### Which biaxial strain in the (001) plane gives the target mean nearest-neighbour distance in NbWSi2Ge2 (Cm)

The question is what biaxial strain in the (001) plane brings the mean nearest-neighbour distance of NbWSi2Ge2 (Cm) to 2.6711 Å, give or take 0.0020 Å. It is settled by PBEsol calculations in VASP. Runs are possible only at -2, -1, 0, +1 and +2 %.

The first run, at +2 %, gives 2.6760 Å.

The value so far is too high. Since stretching a crystal usually moves its atoms apart, the next setting is +1 %, on the side this points to. It gives 2.6700 Å. That is within the tolerance, so the search ends here.